## The volume per atom of Te (P3_121) as a function of the uniaxial strain along x

The question is at which uniaxial strain along x the volume per atom of Te (P3_121) reaches 38.04 Å³, within 0.20 Å³. Calculations with r2SCAN in the unnamed plane-wave code provide the answer. Only the settings -5.39, -4.81, -0.35, 0, +1.08 and +4.48 % can be examined, as the runs are restricted to these values.

Starting at 0 %, the calculation gives 36.44 Å³. It is known that stretching a crystal usually gives it more volume. As the result so far was too low, the search continued with +4.48 %, yielding 38.07 Å³. That result falls within the tolerance, which brought the search to an end. Exactly 38.04 Å³ would correspond, by interpolation between the runs, to roughly +4.398 %.